The target was a change in volume per atom of -5.12 % for KLaZr2O6 (Pmm2), with a tolerance of 0.20 %, and the setting to find was the pressure. All runs used MACE-MPA-0 in MACE. The set of settings open to calculation was 2, 4, 6 and 8 GPa, and nothing else.

I started at 2 GPa, which gave -1.47 %. The result from the first run, made at an end setting, was too high. Because no setting existed past that end, the search could only continue in one direction, and 4 GPa gave -2.80 %. A linear estimate from the previous two points gave about 7.5 GPa. I ran the nearest available setting, 8 GPa, which gave -5.15 %. The result was within the tolerance, which ended the search after three runs.